Tuning the volume per atom of HfTiSi4 (Amm2) through the strain along [001] under uniaxial stress

Using SevenNet 0.13.0 with SevenNet-0, we search for the strain along [001] under uniaxial stress at which the volume per atom of HfTiSi4 (Amm2) comes to 15.674 Å³ within 0.010 Å³. Runs are only possible at the following settings: -1, 0, +1 and +2 %.

We start at 0 %, which gives 15.533 Å³. So far the value is too low. Since stretching a crystal usually gives it more volume, the next run moves to the side that this points to, with +2 %, and gives 15.674 Å³. This is close enough to the target of 15.674 Å³, within the tolerance, and the search ends after two runs.